Among 14 crystals of space group P3m1, one with an elastic constant C13 of 94.0 GPa within 5.0 GPa is sought. Candidates are calculated one after another using PET-OMat-S in UPET. Each candidate's mean nearest-neighbour distance has been determined in earlier calculations. The values are as follows.

\begin{tabular}{lr}
\hline
candidate & mean nearest-neighbour distance (Å) \\
\hline
ZrMo2CN2 & 2.1804 \\
NbWSi2C4 & 1.9485 \\
VGaSiC & 2.0224 \\
AlGaBi2 & 2.7964 \\
Al3CoPt4 & 2.5526 \\
InTlSbN & 2.4298 \\
AlGaIn6N8 & 2.0281 \\
Co5CuPt2 & 2.5249 \\
Hg4TeSeS2 & 2.6476 \\
Si2Ge & 2.3921 \\
FeCo4Ni3 & 2.4621 \\
Ag2RhIr & 2.7201 \\
CdHgTeS & 2.6536 \\
In6SbAs4P & 2.6710 \\
\hline
\end{tabular}

Earlier results for crystals of space group P3m1 show that those with a larger mean nearest-neighbour distance mostly have a lower elastic constant C13. This trend guides the choice of candidates. Calculated first, In6SbAs4P has an elastic constant C13 of 25.7 GPa. A result below the target calls for a crystal with a smaller mean nearest-neighbour distance. The next candidate, Si2Ge (2.3921 Å), gives 29.6 GPa. Since the result is too low, AlGaIn6N8 is chosen next for its smaller mean nearest-neighbour distance (2.0281 Å). Its calculation yields 76.6 GPa. This is too low, so a crystal with a smaller mean nearest-neighbour distance is taken next: NbWSi2C4, whose mean nearest-neighbour distance is 1.9485 Å. It gives 133.4 GPa. A straight line through the last two results places the target at a mean nearest-neighbour distance of about 2.0037 Å. Of the remaining candidates, VGaSiC comes closest (2.0224 Å) and gives 94.3 GPa. This crystal is therefore the one sought, and the search ends.